### Exercise: finding a wanted volume per atom among crystals of two elements

Exercise: search 10 crystals of two elements for a volume per atom of 9.48 Å³. The tolerance is 0.40 Å³. We calculate one candidate at a time with PBEsol in the unnamed plane-wave code.

The table below gives the known mean atomic mass of every candidate.

```
candidate    structure  mean atomic mass (u)
ReP        zinc blende                   109
Al5W            P6_322                    53
W2C               Pnnm                   127
InPd         CsCl type                   111
MgO            WC type                    20
SrFe3             P4mm                    64
Pb2Se            Pn-3m                   164
InSe2           P4/nmm                    91
Nb3Ga            Pm-3n                    87
InP               I4mm                    73
```

For crystals of two elements, earlier results link the mean atomic mass to the volume per atom. A higher mean atomic mass mostly comes with a larger volume per atom. The search follows this trend. Step 1: calculate ReP. The result is 18.18 Å³. We are above the target. We therefore move to a lower mean atomic mass. The candidate InP has 73 u and gives 20.34 Å³. The result for InP moved away from the target. This goes against the rule of thumb. Clearly the mean atomic mass is not all that counts. We continue the search. We are above the target. We therefore move to a lower mean atomic mass. The candidate MgO has 20 u and gives 9.74 Å³. The tolerance is met. We have found the crystal after three runs.